Density of WN (WC type) and the share of N replaced by P required for a given value

At what share of N replaced by P does the density of WN (WC type) reach 15.305 g/cm³, within 0.400 g/cm³? Calculations with PBEsol in VASP 6.6.1 are used to answer this. Runs can be performed only at 0, 33.3, 66.7, 83.3 and 100 %.

A first run at 100 % gives 12.489 g/cm³. The search began at the end of the range. That first value was too low. So the remaining settings all lie on one side. Next comes 83.3 %, which gives 12.916 g/cm³. The previous step moved towards the target without reaching it. Continuing to 66.7 % yields 13.329 g/cm³. The change was in the right direction but too small, and 33.3 %, further along, is tried next, giving 14.517 g/cm³. Linear estimation from the last two runs suggests 11 %. Taking the nearest available setting, 0 %, one obtains 16.273 g/cm³. The target of 15.305 g/cm³ lies between the results for 0 % and 33.3 %, which are neighbouring settings, but neither falls within the tolerance. The closer of the two is 33.3 %, at 14.517 g/cm³. A linear interpolation between them reaches the target at about 18 %.

For reference, the runs are set out below in the order in which they were made.

```
share replaced (%)  density (g/cm³)
100                          12.489
83.3                         12.916
66.7                         13.329
33.3                         14.517
0                            16.273
```